Searching among crystals of space group P3m1 that contain oxygen for a target Young's modulus

Among 12 crystals of space group P3m1 that contain oxygen, the aim is to find one with a Young's modulus of 104 GPa, within 3 GPa, calculating one candidate at a time with MACE-MPA-0 in MACE.

Earlier calculations give the formation energy of each candidate, as listed below.

```
candidate	formation energy (eV/atom)
Zn2CdO3	-1.3881
MgZn4Cd3O8	-1.5196
Mg3CdO4	-2.3283
CaZnCd2O4	-1.6709
MgHgO2	-1.4935
MgZnO2	-2.1694
MgCdO2	-1.9136
CaTiTeO2	-2.3341
GdLuO3	-3.6647
GaCuSO	-0.8008
MgCu3O4	-1.0993
MgHg3S3O	-0.5450
```

As earlier results for crystals of space group P3m1 that contain oxygen show, those with a higher formation energy tend to have a lower Young's modulus, which serves as a guide in choosing candidates.

1. For MgCdO2, the first candidate, the Young's modulus comes out as 82 GPa.
2. Since the value is too low, a crystal with a lower formation energy is chosen next. This is Mg3CdO4, with -2.3283 eV/atom, and it gives 96 GPa.
3. From a straight line through the last two points, a formation energy of about -2.5653 eV/atom should meet the target. The nearest candidate left is CaTiTeO2, at -2.3341 eV/atom, giving 69 GPa.
4. The result for CaTiTeO2 moved away from the target, against the rule of thumb, so formation energy is not all that counts. The search continues. With the value too low, GdLuO3 follows, having a lower formation energy of -3.6647 eV/atom. It gives 102 GPa.

Here the tolerance is met, and this crystal is the one that was looked for.